## Finding a target formation energy among crystals that contain zinc

This part of the data set asks which of 10 crystals that contain zinc has a formation energy of -2.0390 eV/atom, within 0.0800 eV/atom. The formation energy is calculated for one candidate at a time with SevenNet-l3i5 in SevenNet.

The following table collects the volume per atom of the candidates, as found in earlier calculations.

```
candidate	structure	volume per atom (Å³)
MgZn2CdTe4	P3m1	32.556
SrZn2Ge2	I4/mmm	21.096
La6ZnInC2	P4/mmm	28.683
Sc2ZnAl	P4/mmm	18.908
Zn4SiSnO8	F-43m	11.111
HfZn2SiO6	R3	10.537
Mg3ZnS4	Cm	22.415
CaZn2O3	C2	13.985
HfZnO3	R-3	11.920
MgZnGe2O6	R3	10.224
```

Within crystals that contain zinc, previous results show a link between the two properties: a larger volume per atom mostly means a higher formation energy. The next candidate is chosen with this in mind.

First, HfZnO3 is calculated. Its formation energy is -2.6022 eV/atom. Too low, so the next choice is Sc2ZnAl, whose volume per atom is larger (18.908 Å³). The result is -0.4531 eV/atom. A linear estimate from the last two results places the target near a volume per atom of 13.751 Å³. The closest remaining candidate is CaZn2O3, at 13.985 Å³. It gives -1.8695 eV/atom. The closest result in this search was -1.8695 eV/atom, for CaZn2O3. According to the results and the rule used to choose candidates, the wanted crystal would need a volume per atom between 11.920 Å³ and 13.985 Å³. Among the candidates not yet tried, none lies in that range, so the search closes without a match.